For ZnSnO3 (R3c), the biaxial strain in the (11-20) plane is sought at which the band gap equals 1.69 eV, within 0.03 eV. Calculations with r2SCAN, carried out in the unnamed code, provide the answer. It should be understood that results can be obtained solely at 0, +1, +2 and +3 %.

The first run, at +3 %, gives 1.63 eV.

The search began at a setting at the edge of the range, where the value proved too low. This leaves settings on a single side, of which +2 % comes next. Its result is 1.76 eV.

No available setting meets the tolerance. The results for +2 % and +3 %, which are neighbours, enclose the target of 1.69 eV, and linear interpolation between them places it at about +2.5 %. The nearest result is that of +3 %, namely 1.63 eV.